Searching among crystals of space group Pm for a chosen Young's modulus

Which of 9 crystals of space group Pm has a Young's modulus of 58 GPa, within 1 GPa? Calculations with PBE+D3(BJ) in VASP 6.6.1, one candidate at a time, can find out. Previous calculations supply the volume per atom for all of the candidates, collected here.

| candidate | volume per atom (Å³) |
|---|---|
| NbAlBr2N2 | 17.27 |
| Sb4Te2Se3S | 27.40 |
| Ga4Se3S | 23.69 |
| In4Te2SeS | 31.94 |
| In4Se3S | 28.56 |
| GaInS2 | 23.66 |
| GaInSe2 | 26.74 |
| PtSnSeS3 | 20.79 |
| Zr3HfSe6S2 | 23.73 |

Previous results offer a hint for crystals of space group Pm: where the volume per atom is larger, the Young's modulus is mostly lower.

To begin, In4Se3S is calculated. Its Young's modulus is 38 GPa.

To bring the value up, a crystal with a smaller volume per atom is chosen: PtSnSeS3, at 20.79 Å³. It gives 71 GPa.

Going by a straight line through the last two results, the target should sit at a volume per atom of about 23.85 Å³. Next comes Zr3HfSe6S2 (23.73 Å³), giving 65 GPa.

By a linear estimate from the last two results, the target lies near a volume per atom of 27.16 Å³. The closest remaining candidate is Sb4Te2Se3S, at 27.40 Å³, which yields 59 GPa.

This crystal fits, and the search ends here.